**A target density among crystals of space group P-3m1**

Question: which of 14 crystals of space group P-3m1 has a density of 12.622 g/cm³, within 0.300 g/cm³? The density is calculated with r2SCAN in the unnamed plane-wave code, one candidate at a time. Already known for all candidates is the mean atomic mass:

| candidate | mean atomic mass (u) |
|---|---|
| Nb4Ru2CN | 75 |
| SnPb2S3 | 105 |
| SrCd2Sb2 | 111 |
| SnSiO4 | 35 |
| Hf8Mo4CN3 | 117 |
| ScAlCu2O4 | 33 |
| Gd2O3 | 72 |
| ZrHf2C3 | 81 |
| Ba3SeS2 | 93 |
| BaSr2MgGe2O8 | 44 |
| Ba2SrF6 | 53 |
| Cr6GeSn | 63 |
| Hf4In2BO | 121 |
| ZrTa2C3 | 82 |

Among crystals of space group P-3m1, those whose mean atomic mass is higher have mostly shown a higher density in earlier results. The search uses this as a guide.

Starting with Ba3SeS2, the calculated density is 4.479 g/cm³. To go up, the next choice is Hf8Mo4CN3, whose mean atomic mass of 117 u is higher. It gives 12.430 g/cm³. That matches the target of 12.622 g/cm³, so this is the crystal sought, found after two runs.